## Matching a wanted bulk modulus within crystals of four elements

Target: a bulk modulus of 122.22 GPa within 6.00 GPa, among 11 crystals of four elements. Each candidate is calculated in turn with PET-OMat-S in UPET. For each candidate, the volume per atom from earlier calculations is as follows.

```
candidate    structure  volume per atom (Å³)
Sc2AlGaO6           R3                 10.65
Si5Ge3PbC3          Pm                 16.60
Hf2CoRu3Si4       C222                 15.03
Co2CuAg3Sn2      P-4m2                 16.16
Al2B2P3N          P3m1                 13.59
ErYZnCd          F-43m                 24.43
CdAg2SiTe4        Aem2                 32.81
Ti2VCN2           Immm                  9.49
Cd6Te4SeS           Cm                 33.37
LaMnCoGe2        I-4m2                 18.03
GaIn4Sb2P3        Imm2                 28.98
```

Earlier results for crystals of four elements show that a larger volume per atom mostly goes with a lower bulk modulus. This guides the choice among the candidates.

Starting with Ti2VCN2 gives 274.32 GPa.

This is too high, so a crystal with a larger volume per atom comes next: ErYZnCd, with 24.43 Å³. It gives 55.80 GPa.

A straight line through the last two results puts the target at a volume per atom of about 19.89 Å³. Of those left, LaMnCoGe2 comes nearest (18.03 Å³) and gives 93.25 GPa.

By a straight line through the last two results, the target lies at a volume per atom of about 13.08 Å³. Al2B2P3N (13.59 Å³) is nearest and yields 121.83 GPa.

The result is within the tolerance, and this crystal is the one sought.